This entry searches 13 crystals of three elements for a minimum direct gap of 8.9 eV. A deviation of 0.1 eV is accepted. Each candidate is calculated in turn with GLLB-SC in GPAW. The crystal structures had been relaxed beforehand with HSE06. For each candidate, the mean atomic mass is known in advance:

| candidate | structure | mean atomic mass (u) |
|---|---|---|
| BaCu2O2 | I4_1/amd | 59 |
| Cu2SiS3 | Cmc2_1 | 42 |
| AgGaS2 | I-42d | 60 |
| GaCuO2 | R-3m | 41 |
| NaNbO3 | P4mm | 33 |
| BiVO4 | I4_1/amd | 54 |
| CaCu2O2 | I4_1/amd | 40 |
| SrSnO3 | Imma | 51 |
| AlWO4 | C2/m | 46 |
| CaSi2O5 | C2/c | 22 |
| AgInTe2 | I-42d | 119 |
| GaCuSe2 | I-42d | 73 |
| Bi2SeO2 | I4/mmm | 106 |

For crystals of three elements, the mean atomic mass and the minimum direct gap tend to move in opposite directions. A higher mean atomic mass usually means a smaller minimum direct gap. The search uses this pattern.

The first candidate is SrSnO3. Its minimum direct gap comes out as 4.1 eV.

The target is higher. Hence CaSi2O5 is tried, whose mean atomic mass is lower at 22 u. Its value is 8.8 eV.

With this result the search is complete after two runs. This crystal is the answer.